**Finding the biaxial strain in the (001) plane that gives Mg4Ni3 (C2/m) a chosen volume per atom**

The question here is at which biaxial strain in the (001) plane the volume per atom of Mg4Ni3 (C2/m) comes within 0.01 Å³ of 16.20 Å³. I answered it with MACE-MPA-0 calculations in MACE 0.3.16. I can only run the calculation at the following settings: -4.5, -3, -1.5 and 0 %.

My first run was at 0 %, and the result is 16.34 Å³. The current value is too high. From physics, stretching a crystal usually gives it more volume. The next setting is therefore −1.5 %, and there the value is 16.20 Å³. That result lies close enough to the target of 16.20 Å³, and the search stops after two runs.